This section looks for a crystal among 10 crystals that contain sulfur whose maximum zone-centre phonon frequency without LO shift is 291 cm⁻¹, give or take 6 cm⁻¹. Candidates are calculated one by one with PBEsol in VASP 6.6.1.

The table below summarizes what earlier calculations give for the mean nearest-neighbour distance of each candidate.

```
candidate      structure  mean nearest-neighbour distance (Å)
Cd5TeS4              R3m                                 2.55
LuBS3               R-3c                                 1.98
Mg5Se4S             Immm                                 2.67
CdCu2S2           I4/mmm                                 2.48
ScTlSeS              R3m                                 2.76
Zn4CdSe3S2         I-4m2                                 2.40
ScCuS2             I-42d                                 2.33
Li2S        antifluorite                                 2.45
AlGaCu2S4          I-42m                                 2.27
Pb2SeS            Pmn2_1                                 2.95
```

Earlier results for crystals that contain sulfur show that those with a larger mean nearest-neighbour distance mostly have a lower maximum zone-centre phonon frequency without LO shift, which helps guide the choice here.

The search opens with Mg5Se4S, and its maximum zone-centre phonon frequency without LO shift is 312 cm⁻¹.

Too high, so a larger mean nearest-neighbour distance is called for. The next choice is ScTlSeS, at 2.76 Å, and it yields 291 cm⁻¹.

That makes it the crystal the search was after, and it ends after two runs.